Among 16 crystals that contain oxygen, the search looks for one whose elastic constant C11 comes to 152.2 GPa, give or take 10.0 GPa, calculating candidates one by one with SevenNet-l3i5 in SevenNet. Each candidate's volume per atom has been calculated before, and those values are collected below.

```
candidate          structure  volume per atom (Å³)
ErTaO4                 I-4m2                14.795
SiPb3O                 Pm-3m                25.991
YAgO2                   R-3m                17.083
GaSbO4                P3_121                16.378
LiOsO3                  R-3c                10.127
AlGaTeO6             P-42_1m                10.357
MgZnIn4O8              F-43m                13.284
SrCaMo2O8                I-4                14.453
BaTiO3                   R3m                13.554
HfPbO2F2                 R3m                14.229
ZnO                rock salt                10.204
LaAuO3      cubic perovskite                14.351
SnO2                  P3_221                18.015
Sr2CaTa3O9            P4/mmm                13.308
La2AlRuO6             P4/mmm                11.918
In2CO                    R3m                16.979
```

Earlier results for crystals that contain oxygen offer a useful guide: among them, a larger volume per atom mostly goes with a lower elastic constant C11. That pattern shapes the choice of which candidate to try. To start with, SiPb3O is calculated and gives 97.1 GPa. Since the value is below the target, the search moves to a crystal with a smaller volume per atom, namely YAgO2 (17.083 Å³), which gives 155.0 GPa. That is within the tolerance, so this crystal is the one the search was looking for, found after two runs.